# Finding the thickness of a film with (110) faces that gives GaP (zinc blende) a chosen mean nearest-neighbour distance

I want to find the thickness of a film with (110) faces at which GaP (zinc blende) has a mean nearest-neighbour distance of 2.368 Å, within 0.002 Å. For this I use PBE in VASP 6.6.1. For this question I work with the settings 3.9, 7.8, 11.7 and 15.6 Å only, because those are the ones at which a run can be done.

The first run, at 11.7 Å, gives 2.362 Å.

That is too low, and a single run does not tell me which way to go, so I try 15.6 Å next. This gives 2.368 Å. That is within the tolerance, so I stop here.